### Which biaxial strain in the (010) plane gives RuSbAs (Pmn2_1) the density we want?

At which biaxial strain in the (010) plane does the density of RuSbAs (Pmn2_1) reach 8.60 g/cm³, to within 0.03 g/cm³? Calculations with PBE in VASP can answer that. The calculations can only be run at a fixed set of settings: -2, -1, 0, +1 and +2 %.

The first run, at 0 %, gives 8.47 g/cm³.

It is well established that stretching a crystal usually lowers its density. Given that the current value is too low, -2 % is the natural next choice, and it yields 8.74 g/cm³.

A straight line through the last two runs reaches the target at about -1.0 %. The nearest available setting is -1 %, which gives 8.61 g/cm³.

That is within the tolerance, so the search ends after three runs.